I wanted one of 12 crystals of space group R-3m with a mean nearest-neighbour distance of 1.942 Å, within 0.030 Å. The candidates were calculated one by one with PBEsol in Quantum ESPRESSO.

Known mean atomic mass for all candidates:

\begin{tabular}{lr}
\hline
candidate & mean atomic mass (u) \\
\hline
Co4Rh & 68 \\
Sc3Al2N5 & 26 \\
Al4CoNiRu2 & 53 \\
Ca3LiMgB3N6 & 19 \\
La2CF & 77 \\
Al2CO & 20 \\
SrAu4P2 & 134 \\
YAlN2 & 36 \\
Mn2SeO & 51 \\
PdPt3 & 173 \\
HfSiO4 & 45 \\
Hf2Ta2NbC5 & 87 \\
\hline
\end{tabular}

Earlier results for crystals of space group R-3m show that a higher mean atomic mass mostly goes with a larger mean nearest-neighbour distance, so that's a useful guide for picking the next candidate. Starting with SrAu4P2, the calculated mean nearest-neighbour distance is 2.633 Å. Too high. Moving to a lower mean atomic mass, the next candidate is YAlN2 (36 u), which gives 2.202 Å. That's too high, so next is a crystal with a lower mean atomic mass: Ca3LiMgB3N6, at 19 u. It gives 1.719 Å. The linear estimate from the last two results is a mean atomic mass of about 27 u. Sc3Al2N5 comes closest among those left, with 26 u, and gives 2.136 Å. That's above the target. Next is Al2CO, whose mean atomic mass is lower at 20 u, and it gives 1.955 Å. It's within the tolerance, so this is the one. Total: five runs.